**Which of the crystals that contain lead has the wanted formation energy**

Which of 13 crystals that contain lead has a formation energy of −1.10 eV/atom, within 0.09 eV/atom? We calculate the formation energy for one candidate at a time with PBE in VASP 6.6.1. Known values of the mean nearest-neighbour distance from earlier calculations are given for all candidates in the table below.

| candidate | structure | mean nearest-neighbour distance (Å) |
|---|---|---|
| HgPb3Te4 | R-3m | 3.2151 |
| Pb4Te2SeS | Pm | 3.0213 |
| BaZrSnPbO6 | P4mm | 2.2148 |
| Pb4SeS3 | C2/m | 3.0152 |
| BaTi2PbO6 | Fm-3m | 2.1665 |
| Sn2Pb2P2BrCl | P2/m | 2.9392 |
| Cd2CuAuPb2 | F222 | 2.9098 |
| Ge4Sn3Pb | Amm2 | 2.7022 |
| ZrPbS3 | Pnma | 2.5918 |
| HgPdPb4 | I422 | 3.0769 |
| NbSnPb2S6 | P4/mmm | 2.6139 |
| PtPbF6 | R-3m | 2.0679 |
| Sn2PbTe2Se | P-3m1 | 3.1405 |

Earlier results for crystals that contain lead show that those with a larger mean nearest-neighbour distance mostly have a higher formation energy. This guides the choice of the next candidate.

The first candidate is Ge4Sn3Pb. Its formation energy comes out as 0.09 eV/atom. The value is too high. BaZrSnPbO6, with a smaller mean nearest-neighbour distance of 2.2148 Å, comes next and gives −2.33 eV/atom. Drawing a straight line through the last two results gives a mean nearest-neighbour distance of about 2.4625 Å for the target. Next, then, is ZrPbS3 (2.5918 Å), with −1.15 eV/atom. This crystal meets the target of −1.10 eV/atom, and the search stops here.